This search looks for the biaxial strain in the (111) plane that brings the maximum zone-centre phonon frequency without LO shift of WO3 (ReO3 type) to 565.6 cm⁻¹, to within 0.4 cm⁻¹, using PBEsol+SOC calculations in the unnamed plane-wave code. The workflow accepts 0, +1.2, +2.4 and +3.6 % as settings and no others.

The search starts at 0 %, where the result is 574.0 cm⁻¹.
With the first run at an end of the range and its value too high, only one direction is left to explore. The workflow continues with +2.4 %: 568.4 cm⁻¹.
The linear estimate from the last two runs is about +3.6 %. The run at +3.6 %, the closest available setting, gives 565.6 cm⁻¹.
With this result inside the tolerance, the workflow finishes after three runs.